## Screening crystals of two elements for a target shear modulus

We search 11 crystals of two elements for a crystal whose shear modulus is 61 GPa to within 1 GPa. Each candidate is calculated separately with revPBE, using GPAW 26.7.0. The table below gives the mean nearest-neighbour distance for each candidate, taken from earlier calculations.

| candidate | structure | mean nearest-neighbour distance (Å) |
|---|---|---|
| PbTe | rock salt | 3.307 |
| MgO | wurtzite | 2.009 |
| Si5Ge3 | P-43m | 2.411 |
| AlN | zinc blende | 1.919 |
| PbSe | rock salt | 3.132 |
| GaAs | zinc blende | 2.515 |
| PbS | rock salt | 3.026 |
| Si3Ge | P-4m2 | 2.401 |
| InAs | zinc blende | 2.696 |
| ZnO | rock salt | 2.179 |
| ScSb | rock salt | 2.961 |

The choice is guided by earlier results for crystals of two elements, in which a larger mean nearest-neighbour distance mostly goes with a lower shear modulus.

1. We start with PbS, which gives 29 GPa.
2. The result lies below the target, so we pick GaAs, whose mean nearest-neighbour distance of 2.515 Å is smaller. Its result is 39 GPa.
3. The value is too low. ZnO, whose mean nearest-neighbour distance is smaller at 2.179 Å, comes next and gives 61 GPa.

With this result inside the tolerance, the search stops here, after three runs.